## Matching a volume per atom specification within crystals of four elements

Question: which of 13 crystals of four elements has a volume per atom of 11.534 Å³, within 0.700 Å³? The volume per atom is calculated for one candidate at a time with PET-OMat-S in UPET.

For guidance, the table gives the already known mean atomic mass of every candidate.

| candidate | structure | mean atomic mass (u) |
|---|---|---|
| ErYGaCd | F-43m | 109.6 |
| AlIn2AsN4 | Pm | 48.4 |
| AlInBiP | Pmm2 | 95.4 |
| TaCoNiSi | P4mm | 81.7 |
| FeCo3Ni3Pd | P4mm | 64.4 |
| RbLuTeSe | Pmm2 | 116.8 |
| NaScBi2Sb2 | Pm | 121.6 |
| ZnCu2SiS4 | Pmn2_1 | 43.6 |
| Pr3BePSe4 | P-43m | 86.5 |
| In4Ni6AgPd | Pmm2 | 85.5 |
| Na2CoGeO4 | P-3m1 | 30.2 |
| Fe2Co2Ni3Pd | Pmm2 | 64.0 |
| LaMnCoGe2 | I-4m2 | 79.6 |

Among crystals of four elements, a higher mean atomic mass has mostly gone with a larger volume per atom in earlier results, and the search uses this as a guide.

1. LaMnCoGe2 was calculated first and gives 18.033 Å³.
2. Next, Fe2Co2Ni3Pd, picked for its lower mean atomic mass of 64.0 u because the last value was too high. It returns 11.610 Å³.

This is the crystal the search was looking for, so it ends here.